Selecting from crystals of space group P-3m1 by density of states near the Fermi level

This search goes through 12 crystals of space group P-3m1 to find one with a density of states near the Fermi level of 0.239 states/eV per atom within 0.030 states/eV per atom. The calculations use LDA in FLEUR, one crystal at a time. Structural relaxation had been done separately, with rVV10, prior to the calculations reported here. The mean atomic mass of each candidate is already known and is listed in the following table.

```
candidate  mean atomic mass (u)
Ba2Bi2Te5                   148
VSnS4                        50
NbSn2S6                      58
Ga2CoS4                      47
ReTeSe                      131
TaSnSe2S2                    87
B2PN                         17
Ga2Ge2Te5                   103
LiHgB2C2                     42
ReSnSe2S2                    88
MnGa2S4                      46
Ga2CuS4                      47
```

In earlier results for crystals of space group P-3m1, crystals with a higher mean atomic mass were mostly found to have a higher density of states near the Fermi level. This is taken into account when selecting the next candidate.

For MnGa2S4, the first crystal calculated, the result is 0.280 states/eV per atom. To bring the value down, we go to a lower mean atomic mass. The candidate LiHgB2C2, at 42 u, gives 0.237 states/eV per atom. This crystal therefore meets the requirement, which completes the search.